Calculations with VASP 6.6.1 at the r2SCAN level are applied to 14 crystals that contain germanium, one at a time, to find a crystal whose effective hole mass is 1.40 mₑ within 0.10 mₑ. The table below lists the band gap of each candidate, taken from earlier calculations.

| candidate | structure | band gap (eV) |
|---|---|---|
| HfGeSn2As4 | Cm | 0.472 |
| Ba3HfGeO7 | I4mm | 2.995 |
| SiGeSn2O8 | P2_1 | 2.241 |
| Ti2NiPtGe2 | P-4m2 | 0.423 |
| Hf3GeO8 | P-4m2 | 1.698 |
| Si5GeSn2 | P-42m | 0.425 |
| GeO2 | Pccn | 3.936 |
| HfGe2N4 | spinel | 2.798 |
| YGe3H3O6 | R3m | 2.398 |
| Si11Ge | P-4m2 | 0.720 |
| MgZnSiGeN4 | P1 | 3.484 |
| Si7Ge2Sn | Cm | 0.453 |
| TiHg4GeSe8 | C2 | 1.009 |
| Si7GeSn2 | Cm | 0.472 |

Earlier results for crystals that contain germanium show that those with a larger band gap mostly have a larger effective hole mass, and this trend guided the choice of candidates. The search starts with YGe3H3O6, for which the calculation gives 2.77 mₑ. Too high a result leads next to TiHg4GeSe8, whose band gap of 1.009 eV is smaller, and the calculation gives 1.01 mₑ. The linear estimate points to a band gap of about 1.317 eV, and among the crystals still available Hf3GeO8, at 1.698 eV, lies closest. It gives 1.42 mₑ. This crystal is therefore the one that was sought, and the search ended there.